Which of 9 cadmium-doped crystals has a change in volume per atom of 2.30 %, within 0.09 %? Candidates are calculated one at a time with CHGNet 0.3.0 in the chgnet package. Earlier calculations already give the distance to the site's neighbours of every candidate, listed below.

| candidate | crystal structure | defect | mean distance to neighbours (Å) |
|---|---|---|---|
| ZnAgPt2 | P4/mmm | Cd-doped, cell of 32 atoms | 2.834 |
| AlGaInP3 | C222_1 | Cd-doped, cell of 24 atoms | 2.553 |
| Al3Ga2InSb6 | P3m1 | Cd-doped, cell of 36 atoms | 2.820 |
| Sc3InN4 | P4/mmm | Cd-doped, cell of 32 atoms | 2.355 |
| GaFeCo2 | Heusler | Cd-doped, cell of 32 atoms | 2.606 |
| Li2NbSbO6 | R3 | Cd-doped, cell of 40 atoms | 2.371 |
| Cu2SiS3 | Cmc2_1 | Cd-doped, cell of 36 atoms | 2.548 |
| ScGaIn2N4 | P3m1 | Cd-doped, cell of 32 atoms | 2.277 |
| ScAlO3 | R3c | Cd-doped, cell of 40 atoms | 2.249 |

Guiding the choice: in earlier results for cadmium-doped crystals, those with a larger distance to the site's neighbours mostly had a smaller change in volume per atom. Cd-doped Al3Ga2InSb6 is calculated first and gives 0.61 %. Since this falls short, a candidate with a smaller distance to the site's neighbours is chosen: Cd-doped AlGaInP3 (2.553 Å), which returns 1.95 %. The linear estimate from the last two results is a distance to the site's neighbours of about 2.483 Å. Of the crystals left, Cd-doped Cu2SiS3, at 2.548 Å, is nearest, and it gives 2.29 %. That matches the target within tolerance, and the search ends with this crystal.